# The biaxial strain in the (001) plane at which Si3Ge3Sn2 (Pm) attains a specified density

For Si3Ge3Sn2 (Pm), the question is which biaxial strain in the (001) plane yields a density of 4.66 g/cm³, within 0.02 g/cm³. The answer is sought through r2SCAN calculations performed with VASP. The runs were restricted to -2.4, -1.2, 0, +1.2 and +2.4 %, and no other settings can be evaluated.

A first calculation is made at 0 %, with the result 4.56 g/cm³. At this stage the result is too low. It is known that stretching a crystal usually lowers its density. The search therefore moves to -2.4 %, where the value is 4.74 g/cm³. On a linear estimate from the last two runs, about -1.3 % is required. The run at -1.2 %, closest to this, gives 4.65 g/cm³. The value is sufficiently close to the target of 4.66 g/cm³, and the search is complete after three runs.